### Finding the strain along [0001] under uniaxial stress that gives AlGaIn2O6 (P-6m2) a chosen band gap

Which strain along [0001] under uniaxial stress gives AlGaIn2O6 (P-6m2) a band gap of 1.427 eV, within 0.006 eV? To find out, we calculate the band gap with PBEsol+D3(BJ) in SIESTA at several settings. Before these calculations, the structures were relaxed with a different method, PBE. The choice is restricted to -1.6, -0.8, 0, +0.8 and +1.6 %, since these are the only settings at which a run can be made.

Our first calculation is made at -0.8 %. It gives 1.493 eV. The value is too high, but from one run we cannot tell the direction. So we try 0 %, which gives 1.468 eV.

Drawing a straight line through the last two results, we expect the target at roughly +1.31 %. We run at +1.6 %, the closest available setting, and obtain 1.415 eV. The target is caught between 0 % and +1.6 %. A run at +0.8 %, in between, gives 1.443 eV. Linear interpolation between +0.8 % and +1.6 % suggests the target of 1.427 eV would be reached at about +1.26 %, but that is not one of the available settings. Neither +0.8 % nor +1.6 % lands within the tolerance. The closer one is +1.6 %, which gives 1.415 eV.